We want to find the biaxial strain in the (0001) plane that brings the mean nearest-neighbour distance of TiTaN2 (P3m1) to 1.976 Å, give or take 0.001 Å, using PET-MAD-S 1.6 in UPET 0.3.1. Runs can be done at 0, +0.8, +1.6 and +2.4 %, but not at any setting in between or beyond.

We start at +1.6 % and get 1.971 Å.

So far the value is too low. Since stretching a crystal usually moves its atoms apart, the next setting to try is +2.4 %, which gives 1.976 Å. That is close enough to the target of 1.976 Å, so the search ends after two runs.